### Setting the pressure to hit a target lattice parameter a for SiO2 (P3_121)

The lattice parameter a of SiO2 (P3_121) should come to 4.71 Å, within 0.02 Å. I searched for the pressure that does this, using PBEsol in VASP. The calculations can only be done at 0, 3, 6 and 9 GPa, so those are the values to pick from.

I started at 0 GPa. That gave 4.96 Å. So far the value is too high. Since pressure usually shortens the lattice parameters, the next setting should be 6 GPa. It gives 4.71 Å. This lies within the tolerance of the target. The search took two runs.